At which strain along [001] under uniaxial stress does the minimum direct gap of SiGe5N8 (Pm) reach 2.127 eV, within 0.010 eV? Calculations with PBE in VASP answer this. Each candidate setting must come from this list: -2, -1, 0, +1 and +2 %.

Starting at -2 %, we get 2.353 eV.

No setting lies past the first one, and that first run gives a value that is too high. The search therefore turns to the remaining side and tries -1 %, which produces 2.317 eV.

Still short of the target, we push on to 0 %, which returns 2.268 eV.

A linear estimate places the target around +2.9 %. We take the nearest setting, +2 %, and obtain 2.133 eV.

This result lies close enough to the target of 2.127 eV, and the search ends after four runs.

For reference, the table gathers all of these runs in the order they happened.

```
strain (%)  minimum direct gap (eV)
-2                            2.353
-1                            2.317
0                             2.268
2                             2.133
```